# Finding the pressure that gives SrS (rock salt) the density I want

The question is at which pressure the density of SrS (rock salt) reaches 3.792 g/cm³, within 0.010 g/cm³, and r2SCAN calculations in GPAW 26.7.0 are used to find it. Keep in mind that the available settings are limited to 0, 1, 2, 3 and 4 GPa.

The first run, at 2 GPa, gives 3.727 g/cm³. The value so far is too low, and since pressure raises the density, the next setting to try is 3 GPa, which gives 3.786 g/cm³. That falls within the tolerance, so no further runs are needed.